A target shear modulus among crystals that contain yttrium

This search goes through 12 crystals that contain yttrium for a shear modulus of 17.09 GPa, within 2.00 GPa. MACE-MPA-0 calculations in MACE treat one candidate at a time. From earlier calculations, the volume per atom is known for every candidate:

```
candidate           volume per atom (Å³)
Lu5YAl2N2 (I4/mmm)                  20.3
LaYAl2O6 (R3)                       12.0
YScSi2O7 (C2/c)                     12.7
YScSi2O7 (C2/m)                     12.6
LuYAl2O6 (Imm2)                     10.2
Y3GaO (Pm-3m)                       20.9
YTlGe (Cmcm)                        24.8
LaYTa2O8 (C2)                       13.3
YSc3In2P5N (C2/m)                   19.1
Y6TaNbO14 (C2/m)                    13.6
YSc4N5 (R-3m)                       12.2
LaLu2YO6 (Pmn2_1)                   14.1
```

Among crystals that contain yttrium, a larger volume per atom has mostly gone with a lower shear modulus in earlier results. The choice follows this trend.

Starting with YScSi2O7 (C2/m) gives 62.21 GPa. Since the value is too high, YSc3In2P5N is tried next for its larger volume per atom of 19.1 Å³. It gives 41.29 GPa. Too high. Next comes Y3GaO, with a larger volume per atom of 20.9 Å³. Result: 44.43 GPa. The result for Y3GaO moved away from the target, against the rule of thumb. So the volume per atom is not all that counts. The search continues. Since the value is too high, YTlGe is tried next for its larger volume per atom of 24.8 Å³. It gives 17.71 GPa. This crystal meets the target of 17.09 GPa, and the search ends after four runs.